For Si (diamond), the thickness of a hydrogen-capped film with (001) faces is varied until the ionisation energy is 5.319 eV within 0.020 eV. All runs use r2SCAN in VASP 6.6.1. Geometries come from a prior relaxation with PBEsol. No settings other than 5.4, 8.2, 10.9 and 13.6 Å are available for runs.

First run at 5.4 Å: 5.569 eV.

The result of the first run, made at an end of the range, is too high. Only settings on one side are left, and 8.2 Å comes next, giving 5.325 eV.

This meets the target within the tolerance. The search ends after two runs.